**Finding a target change in volume per atom among point defects in crystals that contain selenium**

We search 10 point defects in crystals that contain selenium for a change in volume per atom of 1.96 %, within 0.20 %. Each candidate is calculated in turn with rev-vdW-DF2 in VASP. The following table lists the distance to the site's neighbours of the candidates. All values come from earlier calculations.

```
candidate,crystal structure,defect,mean distance to neighbours (Å)
ZrHfSe2S2,P-3m1,"Bi-doped, cell of 24 atoms",2.733
Pb4Se3S,Pmm2,16.7% I,3.225
Pt5Se7S3,P3m1,"Bi-doped, cell of 45 atoms",2.730
ZrHfTeSe3,P3m1,"As-doped, cell of 24 atoms",2.674
WSeS,Pm,12.5% Cl,2.543
Pt2TeSe3,P3m1,12.5% Fe,2.494
VSnSe2S2,P-3m1,"In-doped, cell of 24 atoms",2.588
Al8Se7S,Pm,"I-doped, cell of 32 atoms",2.852
Mo2Te3Se,Pmm2,12.5% Bi,2.984
TaMoTe2Se2,P3m1,"Bi-doped, cell of 24 atoms",2.950
```

Among point defects in crystals that contain selenium, earlier results link a larger distance to the site's neighbours to a larger change in volume per atom in most cases. This guides the search.

1. The first candidate is Bi-doped TaMoTe2Se2. Its change in volume per atom comes out at 4.12 %.
2. The result is too high. We turn to a smaller distance to the site's neighbours and choose Bi-doped ZrHfSe2S2 (2.733 Å). It yields 1.25 %.
3. Too low. The next candidate should have a larger distance to the site's neighbours. I-doped Al8Se7S, at 2.852 Å, gives 1.28 %.

No crystal was found. The window for the distance to the site's neighbours was 2.852 Å to 2.950 Å. This window follows from the data and from the rule behind the search. None of the untried candidates falls inside it. The closest result was 1.28 %, for I-doped Al8Se7S.